To find which of 12 crystals that contain silicon reaches a band gap of 2.864 eV (within 0.200 eV), I ran SCAN in GPAW 26.7.0 on one candidate after another. The crystal structures come from a prior r2SCAN relaxation. For each candidate I already had the mean atomic mass, shown in this table.

```
candidate   structure  mean atomic mass (u)
Li2HgSiSe4      I-42m                    70
Si3GeO8          P3m1                    24
SiGe2SnO8        Imm2                    35
Cu2HgSiSe4      I-42m                    84
SiO2         P4_12_12                    20
Si3SnO8          Fmm2                    28
Zr2SiSnO8        Imm2                    38
LuTaSiGeO8      I-4m2                    49
VSi2           P6_422                    36
SiGe3O8          C2/m                    31
NbMoSi2Ge2         Pm                    65
Si3Ge           P-4m2                    39
```

For crystals that contain silicon, earlier results show that those with a higher mean atomic mass mostly have a smaller band gap, so I used that to guide the choice.

I began with Si3Ge. Its band gap comes out at 0.582 eV.

The value is too low, so SiO2 is tried next for its lower mean atomic mass of 20 u. It gives 6.316 eV.

A linear estimate from the last two results gives a mean atomic mass of roughly 31 u, so I went with SiGe3O8 (31 u), the closest left, and got 2.970 eV.

This crystal is the one I was searching for.